The task is to find the strain along [0001] under uniaxial stress at which the density of WMo3Te8 (P-6m2) reaches 8.00 g/cm³, within 0.01 g/cm³. This is answered by calculations with rev-vdW-DF2 in VASP. A run may be performed at each of the settings 0, +1, +2 and +3 %, but at no other setting.

At 0 %, the first calculation yields 8.14 g/cm³. The result so far is too high, and since stretching a crystal usually lowers its density, the setting +2 % is the appropriate next step. It gives 8.00 g/cm³. This is within the tolerance, and the search ends here.